The aim is to find, among 9 crystals of two elements, one with a Fermi velocity of 5.366 ×10⁵ m/s (tolerance 0.200 ×10⁵ m/s). Candidates are calculated one by one using WC+SOC in FLEUR MaX-R8.1. Structures were taken as relaxed with r2SCAN prior to the calculations reported here.

The candidates and their previously known mean atomic mass are listed here.

| candidate | structure | mean atomic mass (u) |
|---|---|---|
| InAu3 | Cu3Au type | 176.4 |
| CuAu2 | I4/mmm | 152.5 |
| CuRh2 | I4/mmm | 89.8 |
| CuAg2 | I4/mmm | 93.1 |
| NbAl | Cmmm | 59.9 |
| MoP | WC type | 63.5 |
| TaAl | Cmmm | 104.0 |
| AuPb | NiAs type | 202.1 |
| AlMo | Cmmm | 61.5 |

The choice was guided by earlier results for crystals of two elements: where the mean atomic mass is higher, the Fermi velocity is mostly higher as well.

The first candidate is MoP, with a Fermi velocity of 5.980 ×10⁵ m/s. The value is above the target, so NbAl is chosen for its lower mean atomic mass of 59.9 u. Its result is 5.471 ×10⁵ m/s. The search ends with this crystal, whose result is within the tolerance.